You wanted to know which of the 9 crystals of space group Imma that contain fluorine has a formation energy of -3.16 eV/atom, within 0.04 eV/atom. Since the formation energy has to be calculated for one candidate at a time, I ran them one after another with PBE+U in VASP. The mean atomic mass, which did not need calculating, is given for each candidate in the table below.

```
candidate,mean atomic mass (u)
RbMnGaF6,36
CsMnAuF6,55
K2AlNiF7,27
NaMn3F7,29
Na2AlNiF7,24
VNiAg2F7,42
CsMgFeF6,36
RbMn2F6,34
CsBeNiF6,35
```

Among crystals of space group Imma that contain fluorine, a higher mean atomic mass has mostly gone with a higher formation energy in earlier results, which helped decide which candidate to try.

For RbMnGaF6, the first one I calculated, the result was -3.03 eV/atom. Being too high, the result pointed to a crystal with a lower mean atomic mass. That was CsBeNiF6, at 35 u, with a result of -2.67 eV/atom. CsBeNiF6 did not behave as the rule of thumb suggested and moved the result away from the target. Evidently the mean atomic mass is not the whole story, and I kept going. To bring the value down, the next candidate needed a lower mean atomic mass, so I took Na2AlNiF7 (24 u), which gave -3.19 eV/atom. That matches -3.16 eV/atom, so this crystal is the one the search was after.